This part asks at which pressure the volume per atom of ZnSe (rock salt) comes to 18.0 Å³, with a tolerance of 0.1 Å³. To answer this, calculations were run with r2SCAN in the unnamed code. Only a fixed set of settings is available for the runs, namely 0, 2, 4 and 8 GPa.

The search starts at 0 GPa, where the result is 18.8 Å³. At this stage the value is too high. Since pressure lowers the volume per atom, the search moved to 2 GPa, and the calculation there gave 18.3 Å³. A linear estimate from the last two runs gives about 3.2 GPa. The next run is therefore made at 4 GPa, the nearest available setting, and gives 18.0 Å³. Since this lies within the tolerance, no further runs are needed.

The table below lists all the runs described above, in the order in which they were made.

\begin{tabular}{lr}
\hline
pressure (GPa) & volume per atom (Å³) \\
\hline
0 & 18.8 \\
2 & 18.3 \\
4 & 18.0 \\
\hline
\end{tabular}